The task is to find, among 10 films that contain oxygen, a crystal whose electron affinity is 3.741 eV to within 0.100 eV. The electron affinity is computed with LDA in VASP 6.6.1, one crystal after another.

The band gap of every candidate is already known from previous calculations. The values are collected here:

```
candidate         crystal structure                     film  band gap (eV)
V2O5(010)                      Pmmn                   11.6 Å            0.7
RbFeMo2O8(10-10)              P-3m1                    9.7 Å            0.6
Hf3Sn2O10(100)                    –   9 Å, Sn at the surface            0.5
MgGeO3(11-20)                   R-3                    9.8 Å            2.7
LiAsO3(11-20)                   R-3                    9.6 Å            3.0
LuTaO4(010)                      Pc                    5.0 Å            4.0
ScInCdO4(11-20)                 R3m                    3.4 Å            2.0
HfO2(001)                    rutile                    4.8 Å            2.5
TiO2(110)                         –   13 Å, O at the surface            2.0
Ba2SnO4(001)                      –  13 Å, Ba at the surface            2.6
```

In earlier work on films that contain oxygen, crystals with a larger band gap mostly had a smaller electron affinity. We rely on this trend, within films that contain oxygen, to pick the next candidate.

Our first candidate, Hf3Sn2O10(100), gives 5.214 eV. The value exceeds the target, so ScInCdO4(11-20), with a larger band gap of 2.0 eV, comes next and gives 4.279 eV. Drawing a straight line through the last two results, we expect the target at a band gap of roughly 2.9 eV. We take LiAsO3(11-20) (3.0 eV) and obtain 4.765 eV. The result for LiAsO3(11-20) moved away from the target, against the rule of thumb. So the band gap is not all that counts, and we continue the search. Since the value exceeds the target, the next candidate should have a larger band gap. The calculation for LuTaO4(010), whose band gap is 4.0 eV, gives 3.811 eV. So this is the crystal we were looking for.